### Setting pressure to obtain a target shortest interatomic distance for ScAl3C3 (P6_3/mmc)

At which pressure would the shortest interatomic distance of ScAl3C3 (P6_3/mmc) come to 1.933 Å, within 0.001 Å? This was determined by PBEsol calculations in the unnamed code. The set of settings at which runs could be made was restricted to -2, -1, 0, 0.3, 0.7, 1.5, 3, 5, 7.5 and 10 GPa.

Starting at 0 GPa, the calculated value was 1.930 Å. Because pressure usually brings the atoms closer together, a result that was too low indicated which side to search next. The workflow ran -2 GPa and obtained 1.937 Å. The last two runs, joined by a straight line, pointed to about -0.86 GPa. At -1 GPa, the closest available setting, the result was 1.933 Å. With the result within the tolerance around the target of 1.933 Å, the search was complete after three runs.